Calculations with r2SCAN in VASP 6.6.1 are used to determine the biaxial strain in the (110) plane at which BaCaTi2O6 (P4/mmm) attains a mean nearest-neighbour distance of 2.1305 Å, to within 0.0020 Å. At our disposal are runs at the settings 0, +1.5, +3 and +4.5 % and at no others, and it is within this set that the answer has to be found.

A first calculation at +1.5 % yields 2.1193 Å. It is known that stretching a crystal usually moves its atoms apart. With the current value too low, this fixes the side on which the search must continue, and the run with +3 % returned 2.1304 Å. With this value inside the tolerance, the search comes to an end.